# Finding the biaxial strain in the (0001) plane at which TiMnO3 (R-3) reaches a set mean nearest-neighbour distance

Problem: at which biaxial strain in the (0001) plane does the mean nearest-neighbour distance of TiMnO3 (R-3) reach 1.902 Å, within 0.001 Å? Calculations with PBEsol in VASP answer this. At settings other than -4.5, -3, -1.5 and 0 %, no runs are possible.

Starting at 0 %, the result is 1.921 Å. The value so far is too high. Since stretching a crystal usually moves its atoms apart, the next setting is -3 %, which gives 1.902 Å. Since this lies within the tolerance of the target value, no further runs are needed.